This section searches 8 crystals of space group Fm-3m that contain iron for one with a net spin moment per atom of 1.50 μB, to within 0.03 μB. Candidates are calculated one at a time with PBEsol in FLEUR. Before these calculations, the structures were relaxed with a different method, PBE.

The density of states near the Fermi level of each candidate, known from earlier calculations, is listed in the table below.

| candidate | DOS within 0.2 eV of the Fermi level (states/eV per atom) |
|---|---|
| Y2MnFeO6 | 0.269 |
| Ba2FeMoO6 | 0.202 |
| Fe3Sn | 0.887 |
| AlFe3 | 0.889 |
| Fe3Ge | 0.830 |
| Fe3Si | 0.796 |
| La2MnFeO6 | 0.249 |
| GaFe3 | 0.936 |

Among crystals of space group Fm-3m that contain iron, earlier results show that those with a higher density of states near the Fermi level mostly also have a larger net spin moment per atom. This trend guided the choice of candidates.

For Y2MnFeO6, the first candidate, the net spin moment per atom is 0.70 μB.

As this is below the target, the next candidate is Fe3Ge, whose density of states near the Fermi level of 0.830 states/eV per atom is higher. Its calculation yields 1.37 μB.

With the result too low, AlFe3 is chosen next for its higher density of states near the Fermi level of 0.889 states/eV per atom. It gives 1.49 μB.

The result agrees with the target of 1.50 μB within the tolerance, and the search among the crystals ends here.